At which strain along [010] under uniaxial stress does the mean nearest-neighbour distance of TaRe (Cmmm) come to 2.702 Å, within 0.001 Å? This is answered by LDA calculations carried out in the unnamed code. Calculations can be carried out only at -0.5, 0, +0.5 and +1 %.

A first run is made at 0 %, giving 2.705 Å. Since the result is too high and one run does not show the direction, +0.5 % is tried next. The result is 2.701 Å. The target of 2.702 Å is thus met within the tolerance, and the search is concluded after two runs.